## Al2NiRh (P4/mmm): locating a target maximum zone-centre phonon frequency without LO shift as a function of strain along [001] under uniaxial stress

The strain along [001] under uniaxial stress required for the maximum zone-centre phonon frequency without LO shift of Al2NiRh (P4/mmm) to reach 358 cm⁻¹, within a tolerance of 1 cm⁻¹, is located by a series of MACE-MPA-0 runs in MACE. Runs could be performed at -1.2, 0, +1.2 and +2.4 % only.

An initial run at 0 % yields 367 cm⁻¹.

Since the value is too high and its dependence on the setting is not yet known, a run at -1.2 % is added, giving 376 cm⁻¹.

A straight line through the last two runs reaches the target at about +1.2 %. The nearest available setting, +1.2 %, gives 358 cm⁻¹.

This result is within the tolerance, so the search was concluded.